The aim is to find which of 12 crystals that contain ruthenium has a net spin moment per atom of 0.09 μB within 0.01 μB. Calculations with BLYP in SIESTA treat the candidates one after the other. Before computing these values, we optimize the structures with PBEsol. Earlier calculations provide the density of states near the Fermi level of each candidate, listed in the following table.

| candidate | DOS within 0.2 eV of the Fermi level (states/eV per atom) |
|---|---|
| Co2NiRu (Cm) | 1.44 |
| SrRu2PbO6 (Fm-3m) | 0.47 |
| La2AlRuO6 (I4/m) | 0.44 |
| NbCo3Cu3Ru (P-4m2) | 0.95 |
| Zr2VRu3Si3 (Amm2) | 0.61 |
| Al3CoPtRu (P4mm) | 0.32 |
| LaScRuBiO6 (R3) | 0.43 |
| CaZrRu2O6 (R32) | 0.53 |
| CoNiRu2 (P3m1) | 1.20 |
| CoIr2Ru2 (R3m) | 1.12 |
| SrCaRu2O6 (Fm-3m) | 0.46 |
| BaSrRu2O6 (Fm-3m) | 0.50 |

In earlier results for crystals that contain ruthenium, crystals with a higher density of states near the Fermi level mostly show a larger net spin moment per atom. The search relies on this trend.

BaSrRu2O6 comes first, with a calculated net spin moment per atom of 0.33 μB.

To bring the value down, we move to Al3CoPtRu, which has a lower density of states near the Fermi level (0.32 states/eV per atom). Its result is 0.04 μB.

From a straight line through the two most recent results, the target corresponds to a density of states near the Fermi level of about 0.35 states/eV per atom. The closest remaining crystal is LaScRuBiO6 (0.43 states/eV per atom), with a result of 0.10 μB.

The value matches the target of 0.09 μB within the tolerance, so this crystal ends the search after three runs.